Screening of crystals of three elements for a target effective hole mass

It is to be found which of 11 crystals of three elements reaches an effective hole mass of 0.627 mₑ to within 0.060 mₑ. For this, PBEsol calculations in VASP 6.6.1 are run on one candidate at a time.

For each candidate, the minimum direct gap has been determined in earlier calculations. These values are collected in the table below.

```
candidate          minimum direct gap (eV)
Al4As3P (I-42m)                      1.342
LiSbS2 (P-3m1)                       1.063
Sr6SnO8 (Fm-3m)                      2.510
Ba2SbCl (R-3m)                       0.839
LiAlF4 (Cmmm)                        7.463
Si7GeC8 (F-43m)                      1.329
CaLiSb (P4/nmm)                      0.751
La4S3O3 (P2/m)                       1.215
Al7Sb4P3 (R3m)                       0.353
Sr2Nb2O7 (Cmc2_1)                    2.768
RbPbBr3 (Pnma)                       2.789
```

The selection is guided by a trend seen in earlier results for crystals of three elements: where the minimum direct gap is larger, the effective hole mass is mostly larger as well.

A first calculation was made for RbPbBr3, giving 1.391 mₑ. The last result lies above the target, which points to a crystal with a smaller minimum direct gap. LiSbS2, at 1.063 eV, produces 0.651 mₑ. With this result, the crystal sought is identified, and the search is stopped.